**Which of the crystals that contain germanium has the wanted longitudinal speed of sound**

Here is a search problem. Which of these 11 crystals that contain germanium has a longitudinal speed of sound of 5.356 km/s to within 0.200 km/s? We answer it with SevenNet at the SevenNet-0 level, one candidate after another.

From earlier calculations we already know the volume per atom of every candidate:

| candidate | structure | volume per atom (Å³) |
|---|---|---|
| Sr5CaGeSnO2 | Amm2 | 26.270 |
| HfGeO4 | Pc | 10.732 |
| ZrSiGeSnO8 | I-4m2 | 11.690 |
| Si4GeSnO12 | C2 | 14.315 |
| Mg2SiGeN4 | P2_1 | 11.436 |
| NiPtSiGe | Pm | 14.520 |
| Zr2SiGeO8 | I-4m2 | 11.776 |
| Fe6Ge2B | P-62m | 11.173 |
| ZnGeAs2 | R3m | 23.745 |
| LaNbGe3 | P6_3/mmc | 21.036 |
| NiSiGe | P4/nmm | 14.643 |

Earlier results for crystals that contain germanium show that those with a larger volume per atom mostly have a lower longitudinal speed of sound. We use this to guide the choice.

As a first try we take NiPtSiGe. The calculated longitudinal speed of sound is 4.361 km/s.

Since the result is too low, Fe6Ge2B comes next. Its volume per atom of 11.173 Å³ is smaller. The calculation gives 5.426 km/s.

This crystal fits the target, and the search is done.